Task: among 15 crystals that contain oxygen, find one with a Young's modulus of 210.50 GPa ± 7.00 GPa. Each candidate is calculated separately with MACE-MPA-0 in MACE.

Previous calculations provide the formation energy for each candidate, shown in the table.

```
candidate   structure  formation energy (eV/atom)
Ba2HfRuO6      P4/mmm                      -2.696
Ba2SnPbO6       Fm-3m                      -2.074
Ta2Cd2O7        Fd-3m                      -2.419
SrSc4PbO8        Amm2                      -3.177
Ba2Ti2S5O      I4/mmm                      -1.889
BaGeO3           R-3m                      -2.313
MgRuO3           Pnma                      -1.721
Ag3PO3            R3c                      -0.919
Li4SnO4          Cmcm                      -1.974
Be3CdO4         I-42m                      -2.229
HfCu2GeO4       P-3m1                      -1.623
Sc2Si2O7         C2/m                      -3.335
ZnCdSiGeO6         Pc                      -1.786
Ba2TiRuO6        Amm2                      -2.549
TiSiO4         I4_1md                      -2.921
```

Earlier results for crystals that contain oxygen show that those with a higher formation energy mostly have a lower Young's modulus. This guides the choice of candidates.

1. Ag3PO3 comes first and gives 41.59 GPa.
2. Below the target. Next is BaGeO3, whose formation energy is lower at -2.313 eV/atom, with a result of 153.26 GPa.
3. Linear estimate: formation energy ≈ -3.028 eV/atom. Closest remaining candidate: TiSiO4, at -2.921 eV/atom. Result: 354.33 GPa.
4. The linear estimate is a formation energy of about -2.486 eV/atom. Of the remaining candidates, Ba2TiRuO6 comes closest with -2.549 eV/atom, and it gives 163.55 GPa.
5. From the last two results, a linear estimate puts the target near a formation energy of -2.641 eV/atom. The next candidate is therefore Ba2HfRuO6, with -2.696 eV/atom. It gives 211.93 GPa.

That is the crystal sought. Search complete after five runs.